At which shear strain between [1-100] and [0001] does the mean nearest-neighbour distance of NbSbN2Cl2 (R3m) reach 2.304 Å, within 0.001 Å? We answer this with calculations using r2SCAN+rVV10 in VASP. Only the following settings can be used in a run: 0, +2.25, +4.5 and +6.75 %.

At 0 %, the first run gives 2.315 Å.

The result of the first run, made at the edge of the range of settings, was above the target. This leaves settings on one side only. Of these, +4.5 % is run next, with the result 2.304 Å. With 2.304 Å at +4.5 %, the target of 2.304 Å is met.